The aim was to find the biaxial strain in the (001) plane at which Cr3Rh (Pm-3n) attained a strain normal to the plane of -0.741 % within 0.080 %. Calculations were performed with PBEsol in the unnamed code. Only the settings -1, -0.5, +0.5 and +1 % were available for the calculations.

A first calculation was performed at -1 % and yielded 0.779 %. The result was too high, so the next setting was taken on the side indicated by the relation that a crystal that is stretched in a plane usually gets thinner across it. -0.5 % was then calculated, giving 0.383 %. Drawing a straight line through the last two points gave an estimate of about +0.92 %. The nearest available setting was +1 %, which gave -0.734 %. With this value within the tolerance, the search ended.